We look for the biaxial strain in the (001) plane that brings the density of SrCuO2 (Cmcm) to 5.19 g/cm³. A deviation of 0.01 g/cm³ is allowed. The method is PBE, in Quantum ESPRESSO 7.5. The available settings are -1.5, -1, -0.5 and 0 %, and no others.

Start at 0 %. The result is 5.16 g/cm³. At this point the value is too low. The next setting follows from a known fact: stretching a crystal usually lowers its density. So we take -0.5 %. This gives 5.19 g/cm³. That is close enough. The search took two runs.